Calculations with PET-OMAD-S in UPET are used to find at which pressure the volume per atom of TaVS5 (I4mm) comes to 30.2 Å³, within 0.1 Å³. Calculations can be done at 0, 1, 2, 3 and 4 GPa only.

We start at 0 GPa. The result is 30.8 Å³. The value so far is too high. Since pressure lowers the volume per atom, the next setting is 1 GPa. It gives 30.2 Å³. The target is met within the tolerance, and the search is complete.